# Finding the pressure at which CdS (wurtzite) reaches a target minimum direct gap

Goal: find the pressure that gives CdS (wurtzite) a minimum direct gap of 1.679 eV, to within 0.007 eV. Method: r2SCAN in GPAW 26.7.0. The available settings are 0, 1, 2, 3 and 4 GPa. No other values can be run.

Starting at 0 GPa gives 1.606 eV. As the first run was made at an end of the range and fell short, there is just one direction left to explore. Trying 2 GPa gives 1.677 eV. This is within the tolerance. The search ends after two runs.